Among 16 crystals that contain arsenic, one is wanted with a density of 5.84 g/cm³, give or take 0.20 g/cm³. The density comes from rSCAN calculations in VASP, run for one candidate at a time.

The table below gives the known mean atomic mass for each candidate.

| candidate | structure | mean atomic mass (u) |
|---|---|---|
| Al2AsP | P4/mmm | 39.96 |
| Mg4PbAs2P2 | P4/mmm | 57.36 |
| B2SbAs | P-4m2 | 54.58 |
| Mo2As3 | C2/m | 83.33 |
| AlAs | wurtzite | 50.95 |
| Ga5AsP4 | I-4m2 | 54.74 |
| AlAsO4 | P3_221 | 27.65 |
| Ba2AsCl | R-3m | 96.26 |
| In4AsP3 | Cm | 78.39 |
| AlIn2Sb2As | I-4m2 | 95.84 |
| Al4SbAsP2 | P-42m | 45.82 |
| B2AsN | P-4m2 | 27.64 |
| AlGaBiAs | Pmm2 | 95.15 |
| In3Sb2As | I-4m2 | 110.48 |
| Ga2SbAs3 | P3m1 | 81.00 |
| RuAs2 | Pnnm | 83.64 |

Among crystals that contain arsenic, a higher mean atomic mass has mostly gone with a higher density in earlier results. That is a useful guide for picking the next candidate.

1. Starting with In4AsP3, the calculation gives 4.94 g/cm³.
2. To bring the value up, a crystal with a higher mean atomic mass is needed. AlGaBiAs, with a mean atomic mass of 95.15 u, gives 5.78 g/cm³.

That is close enough to 5.84 g/cm³, which makes this the crystal the search was after.